The surface energy of films with (010) faces that contain phosphorus and the choice of a candidate

The search is for a crystal among 11 films with (010) faces that contain phosphorus whose surface energy is 0.54 J/m², within 0.05 J/m². Candidates are calculated one at a time with CHGNet 0.3.0 in the chgnet package. The mean nearest-neighbour distance of every candidate is known from previous calculations and is collected in the following table.

```
candidate        crystal structure    film  mean nearest-neighbour distance (Å)
VCrP2(010)                    Imm2   4.7 Å                               2.3316
Ta2AsP(010)                   Imm2   6.8 Å                               2.5306
NbMnP(010)                    Pnma   7.2 Å                               2.3398
In3SbP2(010)                  Imm2  12.9 Å                               2.5898
AlIn2SbP2(010)                Imm2   8.6 Å                               2.4960
Al6Sb3As2P(010)                 Cm  12.5 Å                               2.4621
Ba3P4(010)                    Fdd2   9.2 Å                               2.6069
Nb2AsP(010)                   Imm2   3.4 Å                               2.4467
GaIn3P4(010)                    Cm  10.2 Å                               2.4488
RuP2(010)                     Pnnm  11.7 Å                               2.2329
Al3AsP2(010)                  Imm2  11.7 Å                               2.3631
```

For films with (010) faces that contain phosphorus, previous results indicate that the surface energy is mostly lower where the mean nearest-neighbour distance is larger. The search uses this to select candidates. For GaIn3P4(010), the first candidate, the calculated surface energy is 0.19 J/m². This is too low, so a crystal with a smaller mean nearest-neighbour distance comes next: Al3AsP2(010), with a mean nearest-neighbour distance of 2.3631 Å. It gives 0.52 J/m². The value matches 0.54 J/m² within the tolerance, so this is the crystal sought.